The question here is at which pressure the density of states near the Fermi level of Zr8Mo4CN3 (P-3m1) reaches 0.894 states/eV per atom, within 0.004 states/eV per atom. We answer it with r2SCAN+SOC calculations in the unnamed plane-wave code. Before these calculations, the crystal structures had been relaxed with r2SCAN. Calculations are possible at 0, 4, 8 and 16 GPa, and at no other settings.

Running at 8 GPa first, we obtain 0.858 states/eV per atom. We are below the target, but one run does not give us a slope. At 16 GPa, the next run gives 0.810 states/eV per atom. That moved away from the target. We go the other way, to 0 GPa, and get 0.893 states/eV per atom. Since the value is within the tolerance, the workflow stops at this point.